### Exercise: screening crystals of space group P4/mmm for a chosen volume per atom

Which of 12 crystals of space group P4/mmm has a volume per atom of 34.6 Å³, within 1.0 Å³? I calculate the volume per atom with PBE+D3 in CP2K, one candidate at a time. The mean atomic mass of each candidate is already known and listed below.

| candidate | mean atomic mass (u) |
|---|---|
| Sr6GeSnO2 | 75 |
| NaBiSe2 | 97 |
| NaLaBiI | 124 |
| MgZnO2 | 30 |
| Ca2AgGe | 65 |
| NaInO | 51 |
| La6ZnSiC2 | 95 |
| Li4In2SbAs | 57 |
| Rb6BiAs | 100 |
| Rb2IBr | 94 |
| CsRbBrCl | 83 |
| Zn4P2S | 51 |

I choose the candidates using a trend from earlier results: among crystals of space group P4/mmm, the volume per atom is mostly larger where the mean atomic mass is higher.

The first candidate is La6ZnSiC2, and its volume per atom comes out as 27.2 Å³. This is too low, so I take a crystal with a higher mean atomic mass next: NaLaBiI, whose mean atomic mass is 124 u. It gives 34.8 Å³. This is the crystal I was looking for, so the search ends after two runs.